**Which of the crystals of space group R3m that contain phosphorus has the wanted lattice parameter a**

The target is a lattice parameter a of 3.914 Å, within 0.020 Å, among 11 crystals of space group R3m that contain phosphorus. Each candidate's lattice parameter a is calculated in turn with PET-MAD-S 1.6+D3(BJ) in UPET.

The candidates and their known mean atomic masses are as follows.

| candidate | mean atomic mass (u) |
|---|---|
| GaAlP2 | 39.66 |
| Al2AsP | 39.96 |
| Al4GaAsP4 | 37.65 |
| Al2Ga5As5P2 | 59.94 |
| ZnAlPS | 38.85 |
| Al7Sb4P3 | 54.92 |
| In5Sb3P2 | 100.13 |
| In2AsP | 83.88 |
| BiPTe2Se | 114.83 |
| Ga5SbAs2P2 | 68.22 |
| Al4SbP3 | 40.33 |

Among crystals of space group R3m that contain phosphorus, a higher mean atomic mass has mostly gone with a larger lattice parameter a in earlier results. That guided the choice here.

The search begins with Al7Sb4P3, whose lattice parameter a is 4.125 Å.

The value is too high, so a lower mean atomic mass is needed. ZnAlPS, at 38.85 u, gives 3.829 Å.

A linear estimate through the last two results puts the mean atomic mass at about 43.46 u. The nearest remaining crystal, Al4SbP3 at 40.33 u, gives 3.957 Å.

Since the value is too high, the next choice is GaAlP2, whose mean atomic mass is lower at 39.66 u. The result is 3.845 Å.

That is too low, so the next candidate has a higher mean atomic mass: Al2AsP, at 39.96 u. It gives 3.924 Å.

That meets the target of 3.914 Å, and the search stops after five runs.